**Search among crystals of space group P3m1 for a crystal with a specified effective hole mass**

Among 14 crystals of space group P3m1, the aim was to find one with an effective hole mass of 0.568 mₑ within 0.020 mₑ. The effective hole mass was calculated for one candidate at a time with PBE+D3(BJ) in VASP.

Values of the minimum direct gap from earlier calculations are given for all candidates in the table that follows.

| candidate | minimum direct gap (eV) |
|---|---|
| AlGa2InS4 | 1.56 |
| W2Mo2TeS7 | 1.12 |
| ZrHf3Se4S4 | 0.63 |
| Ga6In2Se5S3 | 0.77 |
| Ga7InSe8 | 0.63 |
| Zr4SeS7 | 0.99 |
| Al2SbAs | 0.34 |
| W3MoSe2S6 | 1.13 |
| Hf3SnSe5S3 | 0.95 |
| AlGa2InSe4 | 0.86 |
| Zn8Se3S5 | 1.45 |
| Ga3In5Se6S2 | 0.52 |
| Hf2Sn2SeS7 | 1.09 |
| HfSn4Se2S8 | 1.11 |

Among crystals of space group P3m1, earlier results showed that the effective hole mass was mostly larger where the minimum direct gap was larger, and candidates were chosen accordingly. For W2Mo2TeS7, the first crystal calculated, the result was 0.978 mₑ. Since the value exceeded the target, the next candidate had a smaller minimum direct gap. This was Ga3In5Se6S2 (0.52 eV), which gave 0.202 mₑ. A straight line through the last two results placed the target at a minimum direct gap of about 0.80 eV. Of the remaining candidates, Ga6In2Se5S3 came closest (0.77 eV) and gave 0.264 mₑ. The result was too low, so a crystal with a larger minimum direct gap was chosen next: HfSn4Se2S8, with a minimum direct gap of 1.11 eV. It gave 0.552 mₑ. This crystal was therefore the one sought, and the search ended.